For W3MoSi6Ge2 (Pm), which strain along [010] under uniaxial stress brings the density to 9.48 g/cm³, within 0.01 g/cm³? We calculate it with r2SCAN, using VASP 6.6.1. Any run has to use one of 0, +1, +2 and +3 %. Settings in between are not available.

At 0 % the result is 9.62 g/cm³.

The value so far is too high. Since stretching a crystal usually lowers its density, the next setting to try is +2 %, and it gives 9.48 g/cm³.

That lands within the tolerance around the target 9.48 g/cm³, and we stop.